**Screening crystals of two elements by minimum direct gap**

The question is which of 8 crystals of two elements has a minimum direct gap of 3.383 eV, to within 0.080 eV. The minimum direct gap is calculated for one candidate at a time with the unnamed code at the HISS level. All structures had been relaxed beforehand at the r2SCAN+D3(BJ) level.

The following table lists the known mean atomic mass of all candidates.

```
candidate  structure  mean atomic mass (u)
WSe2        P6_3/mmc                113.93
Bi2Te3          R-3m                160.15
WSe2             R3m                113.93
SiS           Cmc2_1                 30.07
NiO2          P6_3mc                 30.23
WSe2          P6_3mc                113.93
Sn2O3           C2/m                 57.08
HC2           P2_1/c                  8.34
```

Among crystals of two elements, a higher mean atomic mass has generally gone together with a smaller minimum direct gap in earlier results. The search makes use of this. The first candidate is Bi2Te3, whose minimum direct gap comes out at 0.979 eV. As the result falls short of the target, the next candidate should have a lower mean atomic mass. HC2, with 8.34 u, yields 3.320 eV. As the value lies within the tolerance of the target, this crystal is the one sought, found after two runs.